To find a crystal with an elastic constant C44 of 157.46 GPa, within 6.00 GPa, among 12 crystals of two elements, we calculate the elastic constant C44 of the candidates one by one, with PBEsol in the unnamed plane-wave code.

For each candidate the volume per atom is known from earlier calculations, and the values are as follows.

| candidate | volume per atom (Å³) |
|---|---|
| La2Mg17 (R-3m) | 24.320 |
| Pt3Re (I4/mmm) | 14.743 |
| Ti5Ir3 (P4/mmm) | 14.828 |
| WO2 (rutile) | 10.929 |
| Pd3Mo (I4/mmm) | 14.507 |
| HfW2 (cubic Laves) | 17.874 |
| SiO2 (P4_12_12) | 14.799 |
| ZrPt8 (I4/mmm) | 15.433 |
| W3Mo (P4/mmm) | 15.602 |
| PdSe (P4_2/mmc) | 21.375 |
| ThMg2 (cubic Laves) | 25.237 |
| SrSi2 (CdI2 type) | 22.722 |

Earlier results for crystals of two elements show that those with a larger volume per atom mostly have a lower elastic constant C44, and this guides the choice.

For Ti5Ir3, the first candidate, the elastic constant C44 is 116.61 GPa. Since the value is too low, we pick a candidate with a smaller volume per atom. That is WO2, at 10.929 Å³, which yields 156.51 GPa. The search is complete after two runs, since this crystal meets the requirement.